Among 11 crystals of space group C2 that contain sulfur, one was sought whose volume per atom came to 23.54 Å³, to within 0.40 Å³. The candidates were calculated one by one with PBEsol, using VASP. The values of the mean atomic mass, known in advance for each candidate, are collected below.

| candidate | mean atomic mass (u) |
|---|---|
| ZnHgSiSe2S2 | 73.73 |
| K2Hg3Pb2S8 | 90.06 |
| ZnCu2SiSe2S2 | 55.33 |
| Al3GaCd2S8 | 45.14 |
| K2Hg3Sn2S8 | 78.26 |
| K2Hg3Ge2S8 | 72.11 |
| Na6HS2Cl | 23.85 |
| Ga2Cu2SeS3 | 55.21 |
| Si3SO8 | 20.36 |
| ZrHfTeSeS2 | 90.07 |
| Li2Ga2TeS3 | 47.14 |

For crystals of space group C2 that contain sulfur, earlier work had found that the volume per atom tended to be larger when the mean atomic mass was higher. This served as a guide in choosing candidates. A first calculation, for Si3SO8, gave a volume per atom of 13.73 Å³. This was too low, so a crystal with a higher mean atomic mass was taken next: K2Hg3Ge2S8, whose mean atomic mass was 72.11 u. It gave 25.80 Å³. By a linear estimate through the last two results, the target lay at a mean atomic mass of about 62.42 u. Of those not yet calculated, ZnCu2SiSe2S2, at 55.33 u, came closest. It gave 19.11 Å³. At this stage the search was ended, having found no crystal that met the requirement. The guiding rule, applied to the results so far, called for a mean atomic mass between 55.33 u and 72.11 u. The untried candidates were examined and none lay within those bounds. K2Hg3Ge2S8 had given the nearest result, with 25.80 Å³.